Target: a density of states near the Fermi level of 0.706 states/eV per atom, within 0.030 states/eV per atom, among 12 films that contain titanium. Each candidate is calculated separately with PBEsol in SIESTA 5.4.2. For each candidate, the mean nearest-neighbour distance from earlier calculations is as follows.

```
candidate      crystal structure                    film  mean nearest-neighbour distance (Å)
TiVSi4(010)                 Amm2                   5.2 Å                               2.4790
Ti2In3N5(110)                  –  8 Å, Ti at the surface                               2.1207
TiSi(010)                   Pnma                   5.5 Å                               2.4421
TiMoN(110)                I4_1md                   7.4 Å                               1.9821
TiBeB(11-20)               P-6m2                   9.8 Å                               2.0191
Ti2Nb(11-20)                   –  9 Å, Nb at the surface                               2.7119
Ti2CuRu(110)              P4/mmm                   8.6 Å                               2.5593
ZrTiN2(11-20)              P-6m2                   6.2 Å                               2.0427
TiPtSi2(100)              Pmn2_1                   8.0 Å                               2.5013
TiCu(110)                 P4/nmm                   8.8 Å                               2.5116
TiNbCu2(110)                P4mm                   4.4 Å                               2.5351
TiNiSi2(100)              Pmn2_1                   7.6 Å                               2.3863
```

Among films that contain titanium, a larger mean nearest-neighbour distance mostly goes with a higher density of states near the Fermi level, according to earlier results. The choice of the next candidate follows this trend.

The search begins with TiNbCu2(110), for which the calculated density of states near the Fermi level is 1.148 states/eV per atom.

The value is above the target. The next candidate, ZrTiN2(11-20), has a smaller mean nearest-neighbour distance (2.0427 Å) and gives 0.574 states/eV per atom.

From the last two results, a linear estimate places the target at a mean nearest-neighbour distance of about 2.1559 Å. The candidate nearest to this is Ti2In3N5(110), with a mean nearest-neighbour distance of 2.1207 Å. It gives 0.495 states/eV per atom.

The result for Ti2In3N5(110) moved away from the target, against the rule of thumb. The mean nearest-neighbour distance is therefore not all that counts. The search continues. Since the result falls short of the target, the search turns to TiSi(010), whose mean nearest-neighbour distance is larger, at 2.4421 Å. Its result is 0.612 states/eV per atom.

Below target, so the next choice is TiCu(110), with a larger mean nearest-neighbour distance of 2.5116 Å. It yields 0.798 states/eV per atom.

By a linear estimate, the target corresponds to a mean nearest-neighbour distance of roughly 2.4772 Å. Of those left, TiVSi4(010), at 2.4790 Å, is the closest and yields 0.701 states/eV per atom.

This meets the target within the tolerance, and the search among the crystals ends here.